# Setting the biaxial strain in the (0001) plane for a given strain normal to the plane of LiAlS2 (P3m1)

For LiAlS2 (P3m1), the biaxial strain in the (0001) plane is to be found at which the strain normal to the plane comes to 2.4 %, with a tolerance of 0.2 %. The runs are done with PBEsol in Quantum ESPRESSO. Only the settings -3, -1.5, +1.5 and +3 % can be used for the runs.

At +3 %, a value of -2.4 % is found in the first run. It is known that a crystal that is stretched in a plane usually gets thinner across it. With the current value too low, the search was therefore moved to +1.5 %, which gave -1.2 %. A straight line through the last two runs reaches the target at about -3.0 %. The nearest available setting, -3 %, gives 2.3 %. Since the tolerance is satisfied, the search stops at this point, after three runs.